The aim was to find, among 13 films that contain gallium, a crystal with an ionisation energy of 6.3 eV within 0.1 eV. Calculations used r2SCAN in the unnamed code, one candidate after another.

The table below lists the band gap of each candidate from earlier calculations.

```
candidate         crystal structure    film  band gap (eV)
GaAlSb2(110)                  I-42d   4.3 Å          1.477
Al4GaSb5(11-20)                 R3m   4.3 Å          1.649
Al3GaP2N2(11-20)               P3m1   7.0 Å          1.827
AlGaBAs3(11-20)                P3m1   5.8 Å          0.533
SrAlGaSe4(100)               P4/nbm  15.3 Å          2.482
AlGa4P5(11-20)                  R3m   3.9 Å          2.260
GaCuO2(100)                  Pna2_1  10.7 Å          0.508
GaAg2BS4(100)                   I-4  11.0 Å          1.451
GaInSbAs(11-20)                 R3m   4.4 Å          1.632
ScGaN2(10-10)                  R-3m   5.4 Å          1.188
GaInP2(11-20)                  P3m1   6.0 Å          1.349
GaIn2As3(11-20)                P3m1   6.4 Å          0.703
GaP(110)                zinc blende  13.6 Å          1.233
```

Among films that contain gallium, a larger band gap mostly goes with a higher ionisation energy, according to earlier results. This trend guided the search.

The first candidate is GaInSbAs(11-20). Its ionisation energy is 5.3 eV. The result falls short of the target. SrAlGaSe4(100), with its larger band gap of 2.482 eV, gives 6.3 eV. It is therefore the crystal we were looking for. The search took two runs.